### Selecting from films with (010) faces by ionisation energy

Which of 14 films with (010) faces has an ionisation energy of 6.315 eV, within 0.100 eV? We calculate the ionisation energy for one candidate at a time, with HSE06 in VASP 6.6.1. We already know the band gap of every candidate from earlier calculations. Here they are.

```
candidate       crystal structure    film  band gap (eV)
Mg2CdSeS2(010)             Cmc2_1  10.7 Å          3.383
ZnInAgTe3(010)                 Cm   8.9 Å          2.035
ThZrTiO6(010)                  Cm   7.8 Å          5.052
SrAgBiSe3(010)             P2_1/m  10.4 Å          2.176
Pb2TeSe(010)                 C2/m  17.8 Å          1.261
Al4Sb2AsP(010)                 Cm   4.1 Å          2.364
CdSiN2(010)                Pna2_1  16.7 Å          2.721
Ba2ZnAsN(010)              P2_1/m   8.3 Å          1.343
Al2BAs3(010)                 Imm2   5.7 Å          0.684
Mg6Se5S(010)                 C2/m   5.7 Å          1.019
CaO2(010)                    C2/c   8.9 Å          3.179
SrS3(010)                    Aea2  16.1 Å          2.321
CaAl2O4(010)               P2_1/m   7.5 Å          5.308
BaMgF4(010)                Cmc2_1  21.9 Å          8.573
```

The choice follows a trend from earlier results for films with (010) faces: a larger band gap mostly comes with a higher ionisation energy. First we calculate CdSiN2(010). We get 6.205 eV. The value falls short. We choose CaO2(010), whose band gap of 3.179 eV is larger. The calculation yields 4.307 eV. The rule of thumb fails for CaO2(010). Its value moves the wrong way. The band gap explains only part of the trend. The search continues. We need a higher value, so we move to a larger band gap. CaAl2O4(010) has 5.308 eV and gives 6.362 eV. This crystal meets the target. No further calculation is needed.